**Selecting among crystals that contain aluminium by effective electron mass**

This search covers 8 crystals that contain aluminium. The target effective electron mass is 0.32 mₑ, with a tolerance of 0.02 mₑ. One candidate at a time is calculated with r2SCAN, using VASP 6.6.1. The structures used here were not relaxed with the same method. Their relaxation had been done with PBE. For each candidate, earlier calculations provide the band gap. The table collects these values.

| candidate | band gap (eV) |
|---|---|
| LuAlGaInO6 (Cm) | 2.790 |
| GaAl3As4 (P-43m) | 1.375 |
| Al2AsP (Pm) | 1.663 |
| KZr2AlO6 (Amm2) | 3.632 |
| Al2InN3 (Immm) | 3.010 |
| VAlO4 (P6_3mc) | 3.650 |
| AlIn5As4P2 (Pm) | 0.432 |
| AlInBN3 (P3m1) | 0.424 |

Among crystals that contain aluminium, a larger band gap mostly goes with a larger effective electron mass. Earlier results show this. We use it to choose the next candidate. The first crystal tried is VAlO4. The result is 3.14 mₑ. This result is too high. A crystal with a smaller band gap is tried next. That is AlIn5As4P2, with a band gap of 0.432 eV. It gives 0.04 mₑ. The value is too low. We therefore choose a crystal with a larger band gap. That crystal is GaAl3As4, with 1.375 eV. It gives 0.15 mₑ. A linear estimate suggests a band gap of about 2.832 eV. No remaining candidate is closer to this than LuAlGaInO6, at 2.790 eV. The calculation gives 0.32 mₑ. The result lies within the tolerance. So this is the crystal sought.